At what strain along [1-100] under uniaxial stress is the band gap of LiAlO2 (R-3m) equal to 8.648 eV, within 0.020 eV? We answer with G0W0@PBE runs in VASP 6.6.1. Before these calculations, the crystal structures were relaxed with PBE. The search is restricted to 0, +0.8, +1.6 and +2.4 %, since no other settings can be run.

The first run, at +2.4 %, gives 8.543 eV. The first run, at an end of the range, falls short, so the remaining candidates all lie on one side of it. The next, +0.8 %, yields 8.769 eV.

A straight line through the last two runs reaches the target at about +1.66 %. The nearest available setting is +1.6 %, which gives 8.659 eV. This lies within the tolerance, so the search ends after three runs.